# Biaxial strain in the (0001) plane as a control on the c-axis phonon-limited resistivity at 300 K of Ru (hcp)

The task was to find the biaxial strain in the (0001) plane that brought the c-axis phonon-limited resistivity at 300 K of Ru (hcp) to 5.34 μΩ cm, within 0.05 μΩ cm. Calculations were done with PBEsol in the unnamed code. The available runs covered 0, +1, +2 and +3 % and no other settings.

The first run, at 0 %, gave 5.16 μΩ cm.
With the first run at one end of the range and its value too low, the remaining settings all lay on one side. We ran +2 % next and obtained 5.69 μΩ cm.
From a straight line through the last two points, the target lay at about +0.7 %. The run at +1 %, the nearest setting, gave 5.37 μΩ cm.
The value was within the tolerance, which ended the search.

The following table records each run in the sequence in which it was performed.

| strain (%) | c-axis phonon-limited resistivity at 300 K (μΩ cm) |
|---|---|
| 0 | 5.16 |
| 2 | 5.69 |
| 1 | 5.37 |